The question: which of 10 crystals that contain zirconium has a mean nearest-neighbour distance of 2.34 Å, within 0.03 Å? We calculate the mean nearest-neighbour distance with optB88-vdW in VASP 6.6.1, one candidate at a time. For each candidate we already know the mean atomic mass, shown in the table below.

```json
[
  {"candidate": "ZrMo3N4", "structure": "P-6m2", "mean atomic mass (u)": 54.39},
  {"candidate": "Zr4TiN5", "structure": "R-3m", "mean atomic mass (u)": 48.28},
  {"candidate": "ZrTi2N3", "structure": "I4/mmm", "mean atomic mass (u)": 38.16},
  {"candidate": "Ba3Zr2O7", "structure": "I4/mmm", "mean atomic mass (u)": 58.87},
  {"candidate": "Ba2ZrTiO6", "structure": "P4/mmm", "mean atomic mass (u)": 50.97},
  {"candidate": "LuYZrTa", "structure": "Pmm2", "mean atomic mass (u)": 134.01},
  {"candidate": "ZrHfC2", "structure": "R-3m", "mean atomic mass (u)": 73.43},
  {"candidate": "BaSrZrTiO6", "structure": "F-43m", "mean atomic mass (u)": 46.00},
  {"candidate": "ZrV2C", "structure": "Cmcm", "mean atomic mass (u)": 51.28},
  {"candidate": "ZrTe", "structure": "WC type", "mean atomic mass (u)": 109.41}
]
```

We can use a trend from earlier results. For crystals that contain zirconium, the mean nearest-neighbour distance is mostly larger where the mean atomic mass is higher.

The first candidate is LuYZrTa, and its mean nearest-neighbour distance comes out as 3.10 Å.

The value is too high. Going to a lower mean atomic mass, the next candidate is ZrHfC2 at 73.43 u, giving 2.33 Å.

That matches 2.34 Å within the tolerance, so this crystal is our answer.